## Finding a crystal with a set defect formation energy among hydrogen interstitials in crystals that contain arsenic

In this section I try to find which of 11 hydrogen interstitials in crystals that contain arsenic has a defect formation energy of 0.633 eV to within 0.020 eV, calculating the defect formation energy of one candidate after another with MACE-MPA-0 in MACE.

The maximum shift of a host atom of each candidate is already known from earlier calculations and is listed in the table below.

| candidate | crystal structure | defect | max. shift of a host atom (Å) |
|---|---|---|---|
| Bi3As5 | R3m | H interstitial, cell of 33 atoms | 0.4 |
| Al3Ga3SbAs5 | Cm | H interstitial, cell of 25 atoms | 0.5 |
| Al3Sb2As | P-4m2 | H interstitial, cell of 25 atoms | 0.6 |
| Ga2InSbAs2 | P3m1 | H interstitial, cell of 25 atoms | 0.5 |
| Al4As3P | P-43m | H interstitial, cell of 33 atoms | 0.8 |
| Al2SbAs | R3m | H interstitial, cell of 29 atoms | 0.4 |
| Ga3Sb2As | Imm2 | H interstitial, cell of 31 atoms | 0.6 |
| Ga6AsP5 | P3m1 | H interstitial, cell of 49 atoms | 0.7 |
| InAs | zinc blende | H interstitial, cell of 33 atoms | 0.7 |
| GaInAs2 | Cm | H interstitial, cell of 25 atoms | 0.6 |
| Ga4BSb2As3 | R3m | H interstitial, cell of 41 atoms | 0.6 |

Earlier results for hydrogen interstitials in crystals that contain arsenic show that those with a larger maximum shift of a host atom mostly also have a higher defect formation energy, and this trend was used to guide the choice of candidates.

I started with the H interstitial in Ga6AsP5, and its defect formation energy comes out as 1.224 eV. The result is too high, which points to a smaller maximum shift of a host atom. The next candidate is therefore the H interstitial in Al3Ga3SbAs5, with a maximum shift of a host atom of 0.5 Å, and it gives 1.070 eV. As this is too high, a crystal with a smaller maximum shift of a host atom was needed, so the H interstitial in Bi3As5 (maximum shift of a host atom of 0.4 Å) came next and gave 0.624 eV. This is close enough to the target of 0.633 eV, so this crystal is the one that was sought, found after three runs.